The task is to determine the biaxial strain in the (001) plane that brings the density of Hf4Al6AgAu (C2/m) to 9.52 g/cm³ ± 0.02 g/cm³, by calculations with MACE-MPA-0 in MACE. The accessible settings are limited to -2, -1, 0, +1 and +2 %.

The first run, at 0 %, gives 9.27 g/cm³. It is established that stretching a crystal usually lowers its density. With the value so far too low, the search continues at −1 %. The result is 9.39 g/cm³. A linear estimate from the last two results puts the target near −2.1 %. The closest setting available, −2 %, gives 9.51 g/cm³. This is within the tolerance, and the search ends.